A wanted band gap for AlSiCN (P3m1) by adjusting the share of Al replaced by In

Calculations with PBEsol in VASP 6.6.1 are used to find the share of Al replaced by In at which the band gap of AlSiCN (P3m1) equals 2.56 eV within 0.10 eV. Runs are restricted to 0, 33.3, 66.7 and 100 %, and the search is confined to these settings.

Starting at 100 %, the result is 1.55 eV. Since the first run already used an end setting and fell short, the remaining candidates all lie on one side of it. Of these, 66.7 % was tried next and gave 2.27 eV.

The last step went the right way but not far enough, so 0 % comes next. It gives 3.26 eV. The last two runs, joined by a straight line, point to about 47 %. At 33.3 %, the nearest available setting, the result is 2.90 eV. No setting reaches the target. The neighbouring settings 33.3 % and 66.7 % bracket 2.56 eV, but neither result is within the tolerance. The closer one is 66.7 %, at 2.27 eV, and a straight line between the two results would reach the target at about 51 %.